**How the biaxial strain in the (001) plane controls the density of Cu2Sb (P4/nmm)**

Our question concerns Cu2Sb (P4/nmm): what biaxial strain in the (001) plane brings its density to 8.199 g/cm³, give or take 0.010 g/cm³? To find out, we run PBE calculations in the unnamed plane-wave code. Only -1.5, -0.75, 0, +0.75 and +1.5 % are available as settings for the runs, and any answer must be chosen from among them.

A first run at -0.75 % gives a value of 8.344 g/cm³. Our current result is too high, and we know that stretching a crystal usually lowers its density. This tells us which side of the range to search, and the next run, with 0 %, gives 8.272 g/cm³. A linear estimate from the last two runs puts the target at roughly +0.76 %. The nearest setting available is +0.75 %, which gives 8.203 g/cm³. This result is within the tolerance, which completes the search.